Screening crystals of space group R3m by maximum zone-centre phonon frequency without LO shift

Our search covers 10 crystals of space group R3m. The target is a maximum zone-centre phonon frequency without LO shift of 357.8 cm⁻¹ with a tolerance of 20.0 cm⁻¹. Each step is one calculation with PET-OMat-S in UPET.

The volume per atom of each candidate has been calculated before. These results are collected below.

| candidate | volume per atom (Å³) |
|---|---|
| Si9Sn | 21.73 |
| CoIr2Ru2 | 13.60 |
| Cd4HgSe5 | 30.08 |
| Al4GaSb5 | 30.19 |
| YSc2Ga2N5 | 11.45 |
| InB6Sb7 | 20.57 |
| AlIn4Sb2P3 | 28.98 |
| Al5As2P3 | 21.90 |
| Sc3AlInN5 | 11.21 |
| Ga3In2P5 | 23.07 |

Among crystals of space group R3m, a larger volume per atom has mostly gone with a lower maximum zone-centre phonon frequency without LO shift in earlier results. This helps us decide which candidate to try. Our first calculation is for InB6Sb7. The maximum zone-centre phonon frequency without LO shift is 606.1 cm⁻¹. That is too high, so next we pick a crystal with a larger volume per atom: Al4GaSb5, at 30.19 Å³. It gives 320.5 cm⁻¹. The last two results define a straight line. It reaches the target at a volume per atom of roughly 28.93 Å³, so we take AlIn4Sb2P3, with 28.98 Å³. The result is 320.5 cm⁻¹. Too low. To bring the value up, we move to a smaller volume per atom. The next candidate is Al5As2P3 with 21.90 Å³, and it gives 455.5 cm⁻¹. The value is above the target. We therefore choose Ga3In2P5, which has a larger volume per atom of 23.07 Å³, and obtain 361.5 cm⁻¹. The result lies within the tolerance, so we have found the crystal we wanted after five runs.